Screening indium-doped crystals by change in volume per atom

Which of 12 indium-doped crystals has a change in volume per atom of 4.665 %, within 0.200 %? We calculate the change in volume per atom for one candidate at a time, with PBEsol in VASP.

Earlier calculations give the distance to the site's neighbours of each candidate. The table lists them.

```
candidate    crystal structure                      defect  mean distance to neighbours (Å)
Ti3GeC2               P6_3/mmc  In-doped, cell of 48 atoms                             2.94
MgSiN2                    R-3m  In-doped, cell of 28 atoms                             2.27
Zn3CdTe2Se2                 Pm  In-doped, cell of 32 atoms                             2.81
SrAl2Si2                 P-3m1  In-doped, cell of 30 atoms                             2.71
GePbTeS                    R3m  In-doped, cell of 28 atoms                             2.71
Si11Sn                   P-4m2  In-doped, cell of 48 atoms                             2.55
Ti3Au                    Pm-3n  In-doped, cell of 32 atoms                             2.87
MgZn2                 P6_3/mmc  In-doped, cell of 36 atoms                             3.07
MoSiC2                     R3m  In-doped, cell of 28 atoms                             2.20
SiGeSnN4                    Pm  In-doped, cell of 28 atoms                             2.10
CuSbS2                    Pnma  In-doped, cell of 32 atoms                             2.47
NaPd3                   I4/mmm  In-doped, cell of 32 atoms                             2.83
```

Earlier results for indium-doped crystals show that those with a larger distance to the site's neighbours mostly have a smaller change in volume per atom. We use this to guide the choice. The first candidate is In-doped MgZn2. Its change in volume per atom comes out as 0.825 %. Too low. In-doped CuSbS2 has a smaller distance to the site's neighbours, 2.47 Å. Its result is 1.926 %. Below the target. Next comes In-doped SiGeSnN4, with a smaller distance to the site's neighbours of 2.10 Å. It gives 6.473 %. The last two results give a linear estimate: a distance to the site's neighbours of about 2.25 Å. We take In-doped MgSiN2, at 2.27 Å, as the nearest remaining candidate. It gives 4.739 %. This crystal meets the target. No further calculation is needed.